The aim is to find, among 16 crystals that contain magnesium, a crystal whose mean nearest-neighbour distance equals 2.81 Å to within 0.04 Å. Candidates are evaluated successively by r2SCAN+rVV10 calculations with VASP. The table below lists the previously known mean atomic mass of each candidate.

```
candidate   structure  mean atomic mass (u)
Mg2ZnCu3O6         Pm                    33
NaMg2As2         R-3m                    44
RbMgBO3      P6_3/mmc                    28
KMgBO3       P6_3/mmc                    20
MgTe             R-3m                    76
MgSnO2           P4mm                    44
MgTiO3            R3m                    24
Mg2Sc6N         Fm-3m                    37
Mg2SbBr           R3m                    63
MgGe5O6          Pmm2                    40
MgSiN2            R3m                    20
Mg2SeS         P4/mmm                    40
MgPbS2           P3m1                    74
Mg4Pd            Ccce                    41
MgC2           rutile                    16
MgGeO3           P4mm                    29
```

The choice of the next candidate is informed by earlier results for crystals that contain magnesium, in which the mean nearest-neighbour distance tends to be larger where the mean atomic mass is higher. For the first candidate, NaMg2As2, the calculation yields 2.68 Å. The value lies below the target. The next candidate, Mg2SbBr, has a higher mean atomic mass of 63 u and gives 2.72 Å. This result is too low, so a crystal with a higher mean atomic mass is chosen next: MgPbS2, with a mean atomic mass of 74 u. It gives 2.53 Å. The result for MgPbS2 moved away from the target, contrary to the rule of thumb, indicating that the mean atomic mass is not the only factor. The search continues. With the result too low, MgTe is selected for its higher mean atomic mass (76 u). Its calculated value is 2.79 Å. Accordingly, this is the crystal in question, and the search ends here.